Goal: find the biaxial strain in the (001) plane at which the band gap of ZnAl2O4 (spinel) reaches 3.75 eV, within 0.02 eV. Calculated with PBEsol in GPAW. The available settings are -2.4, -1.2, 0, +1.2 and +2.4 %. Nothing in between can be run.

First run at 0 %: 3.93 eV.

Value too high so far. Direction unknown, so tried -2.4 %. Got 4.06 eV.

From a straight line through the last two results: about +3.3 %. Nearest setting, +2.4 %, gives 3.74 eV.

This is within the tolerance of the target. The search ends.

Here are the runs in the order they were done.

| strain (%) | band gap (eV) |
|---|---|
| 0 | 3.93 |
| -2.4 | 4.06 |
| 2.4 | 3.74 |